### Target density for W (bcc): search over pressure

Calculations with PBEsol in VASP 6.6.1 are used to determine the pressure at which the density of W (bcc) equals 19.92 g/cm³, within 0.03 g/cm³. Runs can be performed at 0, 3, 6 and 9 GPa, and at no other setting.

At 0 GPa, the first run yields 19.41 g/cm³. It is known that pressure raises the density. As the value was too low, the search moved to 6 GPa, and the result was 19.76 g/cm³.

Linear estimation from the last two runs places the target near 8.7 GPa. The closest available setting, 9 GPa, gives 19.92 g/cm³. The result agrees with the target of 19.92 g/cm³ within the tolerance, so no further runs were made.